Calculations with PBE+D4 in CP2K are used to search 13 films with (100) faces for an ionisation energy of 5.99 eV, within 0.10 eV. One candidate is calculated at a time. The crystal structures used here had previously been relaxed with PBEsol.

Earlier calculations provide the band gap for each candidate. These values are given in the following table.

```
candidate         crystal structure                     film  band gap (eV)
SiO2(100)                    Pna2_1                    5.1 Å          6.758
Zn3SeS2(100)                   Imm2                    3.9 Å          2.768
In5Sb2As3(100)                I-4m2                    8.9 Å          0.658
Cd3Hg2Te5(100)                I-4m2                    4.6 Å          1.835
CsAg3S2(100)                   C2/m                   14.6 Å          0.526
Ga2O3(100)                     C2/m                    6.0 Å          2.262
CsCNO(100)                     Pnma                   11.7 Å          4.446
Ga3In3As5P(100)                   –   12 Å, P at the surface          0.953
GaIn2As2N(100)                 Imm2                    7.7 Å          0.816
CsSrBr3(100)                   Pnma                   16.8 Å          4.164
MgH2(100)                    rutile                   20.1 Å          3.246
AlGa4As5(100)                   I-4                    9.0 Å          0.823
Ga3In3SbAs5(100)                  –  12 Å, Sb at the surface          0.959
```

For films with (100) faces, earlier results indicate that the ionisation energy is mostly higher where the band gap is larger. This trend is used to select the next candidate.

For SiO2(100), the first candidate, the calculated ionisation energy is 8.65 eV.

With the result too high, a candidate with a smaller band gap is selected, namely Zn3SeS2(100) at 2.768 eV. It yields 5.98 eV.

The search is therefore complete, with this crystal as the result after two runs.